Identifying a crystal with a given electron affinity among films with (11-20) faces

Using LDA in SIESTA 5.4.2, we calculate the electron affinity of 9 films with (11-20) faces one by one until a value of 3.57 eV, within 0.02 eV, is found. The table below lists the band gap of the candidates, as obtained in earlier calculations.

```json
[
  {"candidate": "AlGaPN(11-20)", "crystal structure": "P3m1", "film": "8.6 Å", "band gap (eV)": 1.246},
  {"candidate": "CdSnAs2(11-20)", "crystal structure": "R-3m", "film": "4.0 Å", "band gap (eV)": 1.002},
  {"candidate": "GaAlN2(11-20)", "crystal structure": "P3m1", "film": "7.8 Å", "band gap (eV)": 2.279},
  {"candidate": "In2SbP(11-20)", "crystal structure": "P3m1", "film": "4.3 Å", "band gap (eV)": 1.566},
  {"candidate": "ZnSiN2(11-20)", "crystal structure": "P3m1", "film": "9.1 Å", "band gap (eV)": 1.252},
  {"candidate": "Mg4Se3S(11-20)", "crystal structure": "R3m", "film": "10.3 Å", "band gap (eV)": 2.822},
  {"candidate": "CdHgSeS(11-20)", "crystal structure": "R3m", "film": "4.2 Å", "band gap (eV)": 1.749},
  {"candidate": "Ga3As2P(11-20)", "crystal structure": "P3m1", "film": "5.9 Å", "band gap (eV)": 0.196},
  {"candidate": "AlGa2As3(11-20)", "crystal structure": "–", "film": "8 Å, As at the surface", "band gap (eV)": 1.090}
]
```

Earlier results for films with (11-20) faces show that those with a larger band gap mostly have a smaller electron affinity. This tendency guides the choice among the candidates. The first candidate is AlGaPN(11-20), with an electron affinity of 3.79 eV. The value exceeds the target, so we turn to a larger band gap and calculate CdHgSeS(11-20) (1.749 eV), which yields 4.11 eV. With CdHgSeS(11-20), the value moves away from the target rather than toward it, showing that the band gap is not the only factor. The search goes on. Since the result is too high, the next candidate should have a larger band gap. We choose Mg4Se3S(11-20), with 2.822 eV, and obtain 3.46 eV. The value falls short of the target, so we turn to a smaller band gap and calculate GaAlN2(11-20) (2.279 eV), which yields 3.57 eV. This crystal matches the target of 3.57 eV within the tolerance and is the one that was looked for.